Our task is to find a crystal. It should have an effective electron mass of 0.59 mₑ, within 0.05 mₑ. The candidates are 12 crystals that contain carbon, and we calculate them one by one with PBEsol in GPAW 26.7.0. For each candidate, the band gap has been calculated before. These values are collected below.

```
candidate,structure,band gap (eV)
Zr3SnC4,P-43m,0.327
Lu2H2C,I-4m2,0.493
Na2Mg2CS,P4mm,0.668
CaCN2,R-3m,3.527
Mg2C3,Pnnm,1.565
Si5SnC6,Pm,0.813
CsCSN,Pnma,4.186
Si9GePb2C12,P3m1,1.762
SnCO4,Cc,2.318
TiSiCO6,P2,3.626
Ga4SeC2S,I-4,1.406
ZrSn3C4,P-43m,1.678
```

The band gap is a good guide here. For crystals that contain carbon, earlier results show that a larger band gap mostly means a larger effective electron mass. We choose candidates with this in mind.

The first candidate is Ga4SeC2S. Its effective electron mass comes out as 0.26 mₑ.

The value lies below the target. The next candidate should have a larger band gap. SnCO4 has 2.318 eV, and it gives 0.55 mₑ.

This is the crystal we were looking for. The search stops here.